# Screening sheets that contain scandium for a target energy above the bulk

The task is to find, among 10 sheets that contain scandium, a crystal whose energy above the bulk is 0.50 J/m² to within 0.01 J/m². The energy above the bulk is computed with MACE-MPA-0+D3(BJ) in MACE 0.3.16, one crystal after another. From earlier calculations we have the following values of layer spacing for the candidates.

```
candidate,form,layer spacing (Å)
Sc2Sb2Te5Se,2 layers,10.1011
Sc2Te3,2 layers,10.0326
ScNbBr2N2,2 layers,8.3841
Sc4Te3Se3,2 layers,9.6992
LuScBr2O2,2 layers,8.3582
ScBiTeSe2,3 layers,9.6374
ScAgBr4,2 layers,6.2528
ScAlO3,2 layers,6.7295
ScSiSe3,2 layers,6.7204
ScVAs2Br2,2 layers,6.3194
```

For sheets that contain scandium, earlier results suggest a simple rule: a larger layer spacing usually means a higher energy above the bulk. We let this rule steer the search. For Sc4Te3Se3, the first crystal we calculate, the energy above the bulk is 0.41 J/m². As the value falls short of the target, the next candidate is chosen with a larger layer spacing. This is Sc2Sb2Te5Se (10.1011 Å), which yields 0.50 J/m². So this is the crystal we were looking for.